The question was which of 10 films with (11-20) faces that contain selenium had an ionisation energy of 5.1 eV, within 0.1 eV. We calculated the ionisation energy one candidate at a time, with PBEsol in Quantum ESPRESSO. The band gap of every candidate was already known from earlier calculations. Here they are.

| candidate | crystal structure | film | band gap (eV) |
|---|---|---|---|
| SnPbSeS(11-20) | R3m | 4.2 Å | 1.3 |
| Cd2SeS(11-20) | R3m | 4.2 Å | 2.0 |
| Cd3TeSe2(11-20) | P3m1 | 4.4 Å | 1.9 |
| Cd5Te2SeS2(11-20) | R3m | 4.3 Å | 2.0 |
| ZnCd3Se4(11-20) | P3m1 | 10.5 Å | 1.4 |
| MgPbSeS(11-20) | R3m | 4.0 Å | 2.5 |
| Hg2TeSe(11-20) | R3m | 9.0 Å | 0.5 |
| CdPbTeSe(11-20) | R3m | 4.3 Å | 1.5 |
| Sn2SeS(11-20) | R-3m | 8.3 Å | 0.7 |
| Sn5Se4S(11-20) | R-3m | 4.2 Å | 1.2 |

Earlier results for films with (11-20) faces that contain selenium showed a pattern. Those with a larger band gap mostly had a higher ionisation energy. This guided the choice. The first candidate was SnPbSeS(11-20). Its ionisation energy came out as 4.7 eV. Too low. The next candidate needed a larger band gap. Cd3TeSe2(11-20) had 1.9 eV and gave 5.6 eV. A linear estimate placed the target at a band gap of about 1.6 eV. Among the remaining crystals, CdPbTeSe(11-20) was closest at 1.5 eV. It came out at 5.1 eV. That result lay within the tolerance. This was the crystal looked for, found after three runs.